Our target is a lattice parameter b of 9.3048 Å for BaNiO2 (Cmcm), with a tolerance of 0.0040 Å. The setting we vary is the share of Ni replaced by Al, and each run uses r2SCAN+rVV10 in the unnamed plane-wave code. In this workflow the setting can take the values 0, 6.25, 12.5 and 25 % and nothing in between.

A first run at 0 % yields 9.2270 Å. With the first result too low and the first setting already at the edge of the range, there is only one direction left to search. Running 6.25 % next gives 9.2502 Å.

A straight line through the last two runs reaches the target at about 21.0 %. The nearest setting available is 25 %, which gives 9.3027 Å. This meets the target within the tolerance, and the search is complete after three runs.